The aim is to find the biaxial strain in the (100) plane at which AlAgTe2 (I-42d) has a minimum direct gap of 1.208 eV, within 0.008 eV. The runs were made with optB86b-vdW in VASP 6.6.1. Structural relaxation had been done earlier, with HSE06. Only the settings -3, -1.5, 0, +1.5 and +3 % are available for runs.

Starting at 0 %, the calculation gives 1.142 eV. The value is too low, but one run alone does not show the direction. A run at +1.5 % follows and gives 1.100 eV. Drawing a straight line through the two latest points puts the target at roughly -2.4 %. At -3 %, the nearest available setting, the result is 1.203 eV. Since this falls within the tolerance, the search is complete after three runs.